**Solving for thickness of a film with (001) faces: the electron affinity of Na2Be2O3 (P2_1/c)**

For Na2Be2O3 (P2_1/c), we search for the thickness of a film with (001) faces at which the electron affinity equals 1.188 eV within 0.009 eV. All runs use r2SCAN in the unnamed plane-wave code. Runs are possible at 4.9, 7.4, 9.8 and 12.3 Å, and at no other setting.

At 9.8 Å, the first calculation yields 1.221 eV. This exceeds the target, and one point cannot tell the direction. A second run at 12.3 Å gives 1.187 eV. That is close enough to the target 1.188 eV, and the search ends. It takes two runs in total.